We search 12 crystals that contain gallium for a minimum direct gap of 3.88 eV, within 0.10 eV. Candidates are calculated one by one with revTPSS in VASP 6.6.1. The structures were relaxed beforehand with r2SCAN.

The candidates and their known mean atomic mass are as follows.

| candidate | mean atomic mass (u) |
|---|---|
| Al3Ga2InP6 (Pm) | 43.4 |
| SrGaBO4 (Pnma) | 33.2 |
| AlGa2SbAs2 (Imm2) | 73.0 |
| Al3Ga2InN6 (Pm) | 34.9 |
| Ga2O3 (C2/m) | 37.5 |
| ScGa2InO6 (P-3m1) | 39.5 |
| Sc4GaIn2N7 (I4mm) | 41.2 |
| ScGaIn2N4 (C2/m) | 50.0 |
| Ga3SbAs2 (I-4m2) | 80.1 |
| Al2Ga3InAs6 (Cm) | 69.0 |
| Al3GaCd2S8 (C2) | 45.1 |
| Ca5Ga2As6 (Pbam) | 60.7 |

For crystals that contain gallium, earlier results show that a higher mean atomic mass mostly goes with a smaller minimum direct gap. This guides the choice.

First comes Ca5Ga2As6, with a result of 0.17 eV. This lies below the target. We move to a lower mean atomic mass and pick SrGaBO4 (33.2 u). It gives 3.94 eV. That matches the target of 3.88 eV. The search ends here.